This section searches 13 films with (11-20) faces for one with an electron affinity of 4.10 eV, within 0.05 eV, calculating one candidate at a time with LDA in GPAW. All calculations use structures relaxed beforehand with PBE. Listed below is the band gap for each candidate, as found in earlier calculations.

```
candidate            crystal structure                    film  band gap (eV)
In2B2SbP3(11-20)                     –  7 Å, Sb at the surface          0.317
ZnTe(11-20)                   wurtzite                   4.4 Å          2.815
MgCd2Te2Se(11-20)                 P3m1                   9.1 Å          1.540
NaInF4(11-20)                     R-3m                   7.8 Å          3.924
In3SbP2(11-20)                    P3m1                   8.7 Å          0.826
Ga2In2SbAsN2(11-20)                  –  7 Å, Sb at the surface          0.205
In6BiSb3As2(11-20)                   –  7 Å, As at the surface          0.331
SiGe4Sn(11-20)                    P3m1         6.2 Å, H-capped          1.091
GaInP2(11-20)                      R3m                   6.1 Å          0.552
MgTe(11-20)                   wurtzite                  11.5 Å          2.437
In2B2AsP3(11-20)                     –  7 Å, As at the surface          0.444
In6BiSb3P2(11-20)                    –   7 Å, P at the surface          0.367
AlGaAsN(11-20)                    P3m1                   3.6 Å          2.110
```

Earlier results for films with (11-20) faces show that those with a larger band gap mostly have a smaller electron affinity. This guides the choice of candidates.

1. The search begins with GaInP2(11-20), which gives 4.98 eV.
2. Too high. Moving to a larger band gap, the next choice is AlGaAsN(11-20) (2.110 eV), which yields 3.33 eV.
3. Linear estimate from the last two results: a band gap of about 1.383 eV. Nearest among those left is MgCd2Te2Se(11-20) with 1.540 eV. Its result is 4.22 eV.

No untried candidate has a band gap between 1.540 eV and 2.110 eV, which is where the results and the search rule place the wanted crystal. The search therefore stops here. Of the crystals computed, MgCd2Te2Se(11-20) came closest, with 4.22 eV.